Here we ask which of 14 point defects in crystals that contain carbon comes within 0.10 % of a change in volume per atom of 0.83 %. Calculations with PBEsol in the unnamed code are run for one candidate after another. Earlier calculations give us a starting point: the distance to the site's neighbours of each candidate, shown in the table below.

```
candidate	crystal structure	defect	mean distance to neighbours (Å)
GaMo2C	P6_3/mmc	Sn-doped, cell of 32 atoms	2.932
TaNb3C4	Pmm2	Ti-doped, cell of 32 atoms	2.217
Si4SnC5	Cm	Ga-doped, cell of 50 atoms	2.036
Ge2SnC3	Cc	P-doped, cell of 36 atoms	2.335
Hf2Ta3C5	R-3m	6.67% N	2.288
Nb2GaC	P6_3/mmc	Si-doped, cell of 32 atoms	2.941
ScTaC2	R-3m	B-doped, cell of 28 atoms	2.302
B13C2	R-3m	7.69% N	1.803
Ta2W2CN3	P3m1	O-doped, cell of 32 atoms	2.250
Ti4TaAl2C3	R3m	S-doped, cell of 40 atoms	2.255
Ta3CN2	R32	Ti-doped, cell of 24 atoms	2.219
TaC	rock salt	Zn-doped, cell of 54 atoms	2.237
ZrTa4C5	C2/m	Ti-doped, cell of 30 atoms	2.215
Si6GeC	R3m	Ga-doped, cell of 32 atoms	2.285
```

For point defects in crystals that contain carbon, earlier results point to a simple trend: the distance to the site's neighbours and the change in volume per atom tend to rise together, so a larger distance to the site's neighbours mostly means a larger change in volume per atom. That trend guides our choice. The search opens with O-doped Ta2W2CN3, whose calculated change in volume per atom is 0.67 %. We are too low, which points to a crystal with a larger distance to the site's neighbours. With 2.288 Å, Hf2Ta3C5 with 6.67% N fits, and it gives −0.26 %. Hf2Ta3C5 with 6.67% N did not behave as the rule of thumb suggested: its result moved away from the target. So the distance to the site's neighbours is not the whole story, and we keep searching. We are too low, which points to a crystal with a larger distance to the site's neighbours. With 2.335 Å, P-doped Ge2SnC3 fits, and it gives 2.96 %. The result is above the target. We therefore move to a smaller distance to the site's neighbours and try B-doped ScTaC2 (2.302 Å), which gives 0.79 %. So this crystal is the one we were searching for, and we can stop here.